This search uses PBE in GPAW to find out at which biaxial strain in the (0001) plane the volume per atom of Sr2TlAsI2 (P-6m2) comes to 40.353 Å³, within 0.060 Å³. The available settings are limited to 0, +0.75, +1.5 and +2.25 %.

First up is 0 %, giving 39.035 Å³. So far the result is too low, and stretching a crystal usually gives it more volume. That points to +0.75 %, and the run there gives 39.459 Å³. The last two runs, joined by a straight line, suggest about +2.33 %. At +2.25 %, the nearest setting on offer, the result is 40.312 Å³. That is within tolerance of the target, so the search stops here after three runs.